The task is to determine the share of Se replaced by S at which the density of PdSe2 (Pa-3) reaches 6.93 g/cm³, within 0.08 g/cm³. This is addressed by calculations with PET-OMat-S in UPET. Only the following settings can be evaluated: 0, 12.5, 62.5, 87.5 and 100 %.

At 100 %, the initial run gives 5.38 g/cm³.
With the first run at the limit of the range giving too low a value, the remaining settings all lie on one side of it. Of these, 62.5 % is taken next. The result is 6.08 g/cm³.
A straight line through the last two runs reaches the target at about 17 %. The nearest available setting is 12.5 %, which gives 6.90 g/cm³.
This meets the tolerance, and the search is complete after three runs.